Mean nearest-neighbour distance of NbB2 (P6/mmm) as a function of biaxial strain in the (11-20) plane

For NbB2 (P6/mmm), the biaxial strain in the (11-20) plane is varied until the mean nearest-neighbour distance reaches 1.9983 Å, within 0.0010 Å. Each value comes from PBE in VASP 6.6.1. Runs are only possible at the settings -1, 0, +1 and +2 %.

We start at +1 % and obtain 2.0202 Å. So far the result is too high. It is known that stretching a crystal usually moves its atoms apart, so 0 % is the next setting to try. It gives 2.0186 Å. Still short of the target, so we continue in the same direction to -1 % and get 1.9983 Å. This meets the target of 1.9983 Å within tolerance, and the search ends after three runs in total.